**Finding a target band gap in crystals of four elements**

This search covers 10 crystals of four elements. The target is a band gap of 3.202 eV, within 0.100 eV, and each candidate gets its own PBEsol run in Quantum ESPRESSO 7.5. Before the calculations, the structures were relaxed with PBE.

For all candidates, the mean atomic mass is known in advance:

```
candidate           mean atomic mass (u)
SiGe2Sn3C6 (Cm)                    50.13
Fe2CoNi2Pt3 (Pmm2)                109.16
ZrNb2MoN4 (Cm)                     53.63
MgPbTeSe (P3m1)                   109.52
BaCaNCl (R3m)                      56.72
MgCu3Se2S2 (P3m1)                  54.63
AlInB2N4 (P-4m2)                   27.43
NaLiSc2F8 (P2/m)                   22.65
ZrHfCN (P4/mmm)                    73.93
YVCoAu (Amm2)                      98.94
```

Earlier results for crystals of four elements show that a higher mean atomic mass mostly goes with a smaller band gap. This guides the choice. We start with ZrHfCN, which gives 0.000 eV. Since the result is too low, the next candidate has a lower mean atomic mass: NaLiSc2F8, at 22.65 u, giving 6.008 eV. The linear estimate is a mean atomic mass of about 46.60 u. The closest remaining candidate is SiGe2Sn3C6, at 50.13 u, which gives 1.082 eV. Too low. Next is AlInB2N4, whose mean atomic mass is lower, at 27.43 u. The result is 1.659 eV. Across four runs, the search did not reach its goal. The data and the guiding rule place the wanted mean atomic mass between 22.65 u and 27.43 u. There is no untried candidate in that interval. The nearest value was 1.659 eV, for AlInB2N4.